The biaxial strain in the (0001) plane required for the mean nearest-neighbour distance of FeNiPt (P3m1) to reach 2.4824 Å, within a tolerance of 0.0005 Å, is located by a series of SevenNet-l3i5 runs in SevenNet 0.13.0. Calculations were restricted to 0, +1, +2 and +3 %.

The first run, at 0 %, gives 2.4885 Å. The value from the first run at an extreme setting was found to be too high, which left settings on one side only. +1 % was taken next and gave 2.4877 Å. The direction is confirmed but the distance is too short, so the next run is placed at +3 %. It results in 2.4780 Å. A straight line through the last two runs reaches the target at about +2.1 %. The nearest available setting, +2 %, gives 2.4824 Å. This result is within the tolerance, so the search was concluded.

All runs described above are listed in the table below in the order in which they were performed.

| strain (%) | mean nearest-neighbour distance (Å) |
|---|---|
| 0 | 2.4885 |
| 1 | 2.4877 |
| 3 | 2.4780 |
| 2 | 2.4824 |